Density of GaB2As3 (Imm2) as a function of biaxial strain in the (001) plane

For GaB2As3 (Imm2), the biaxial strain in the (001) plane is sought that gives a density of 5.259 g/cm³, with a tolerance of 0.005 g/cm³. All runs use PBE in VASP. The available settings are limited to -0.5, 0, +0.5 and +1 %, and each run uses one of these.

Run 1, at +1 %, gives 5.147 g/cm³.

The current result is too low. It is known that stretching a crystal usually lowers its density, so the search moves to 0 %, where the value is 5.219 g/cm³.

Drawing a straight line through the two latest results puts the target near -0.56 %, so the next run is at -0.5 %. It gives 5.256 g/cm³.

At -0.5 %, with 5.256 g/cm³, the target is met. The search took three runs.